Among 11 crystals of three elements, the one with a bulk modulus of 121 GPa is to be found, to within 10 GPa. The candidates are calculated one at a time in MACE with MACE-MPA-0. Earlier calculations have provided the volume per atom of all candidates. They are collected in the following table.

```
candidate  structure  volume per atom (Å³)
LiGaO2      P4_12_12                11.721
Ta2NbN3          P-6                11.353
Si5Ge5Pb2         Pm                24.756
WMo2N3        Cmc2_1                 9.932
CoRhRu          P3m1                13.193
Ti3SbO2        P-3m1                12.676
Sc2InN3        P-3m1                12.003
Al8Cu3Ru        C222                15.135
K2Pd3Te4        Fddd                30.567
Si2Ge2Sn          Cm                24.035
MgGeN2         I-42d                12.158
```

The choice of candidates can be guided by earlier results for crystals of three elements. In those, the bulk modulus was mostly lower when the volume per atom was larger.

To begin with, the bulk modulus of Ti3SbO2 is calculated. It is 181 GPa. This result is too high, so a crystal with a larger volume per atom is chosen next: Al8Cu3Ru, whose volume per atom is 15.135 Å³. It gives 119 GPa. With this crystal the target is reached, so no further candidates need to be calculated.